At which biaxial strain in the (0001) plane does the band gap of Li2Ta3NbAg2O12 (R3) reach 2.01 eV, within 0.01 eV? Calculations with PBEsol in Quantum ESPRESSO 7.5 answer this. The choice of setting is restricted to -1.6, -0.8, 0, +0.8 and +1.6 %.

The first run, at 0 %, gives 2.06 eV. Too high. One run gives no direction, so a second is made at +1.6 %: 2.12 eV.

By a straight line through the last two results, the target lies at about -1.33 %. Run at the nearest setting, -1.6 %: 2.01 eV. The target 2.01 eV is met within the tolerance, which ends the search after three runs.